The question was which biaxial strain in the (001) plane gave BaCoF4 (Cmc2_1) a volume per atom of 14.891 Å³, within 0.009 Å³. It was answered with calculations using r2SCAN in VASP. The set of settings at which runs could be made was restricted to -0.5, 0, +0.5 and +1 %.

A first calculation was made at +1 %. The result was 14.945 Å³. At this point the result was too high. It is known that stretching a crystal usually gives it more volume. The search therefore moved to +0.5 %, which gave 14.886 Å³. This was within the tolerance of the target, and the search ended after two runs.